## Search over biaxial strain in the (001) plane for the target in-plane stress of Al4NiCu2Pt (Pmmm)

This search looks for the biaxial strain in the (001) plane at which the in-plane stress of Al4NiCu2Pt (Pmmm) comes to 1.173 GPa, within 0.200 GPa, using PBE in CP2K. Only the settings -2, -1, +1 and +2 % are available for runs.

Starting at -1 %, the calculation gives -0.946 GPa. The current result is too low, and more stretching needs more tensile stress. The next run therefore uses +2 % and yields 2.399 GPa. A straight line through the last two runs reaches the target at about +0.9 %. The nearest available setting is +1 %, which gives 1.036 GPa. The target of 1.173 GPa is met within the tolerance, so no further run is needed.